### Matching a set density within crystals of two elements

This section looks for a crystal among 10 crystals of two elements whose density is 4.449 g/cm³, within 0.300 g/cm³. Candidates are calculated one after another with WC in SIESTA. The following table lists the known mean atomic mass of each candidate.

| candidate | structure | mean atomic mass (u) |
|---|---|---|
| BiF3 | Fm-3m | 66.5 |
| Si9Ge | I-4 | 32.5 |
| BaC2 | C2/c | 53.8 |
| PdPb2 | I4/mcm | 173.6 |
| GeSn | P-6m2 | 95.7 |
| TiCu3 | Fm-3m | 59.6 |
| InSe | rock salt | 96.9 |
| LiPd | R-3m | 56.7 |
| Pd2Pt | Cmcm | 136.0 |
| Ga2Pt | antifluorite | 111.5 |

Guided by earlier results for crystals of two elements, the search assumes that a higher mean atomic mass mostly means a higher density. A first calculation for BaC2 yields a density of 3.958 g/cm³. Since the value is below the target, a candidate with a higher mean atomic mass is chosen: TiCu3, at 59.6 u. Its result is 8.008 g/cm³. Since the value is above the target, a candidate with a lower mean atomic mass is chosen: LiPd, at 56.7 u. Its result is 6.944 g/cm³. The search closes here with no crystal found, after three runs. Expected range for mean atomic mass, from the results and the search rule: 53.8 u to 56.7 u. No candidate that is still untried lies within it. Closest result: 3.958 g/cm³, for BaC2.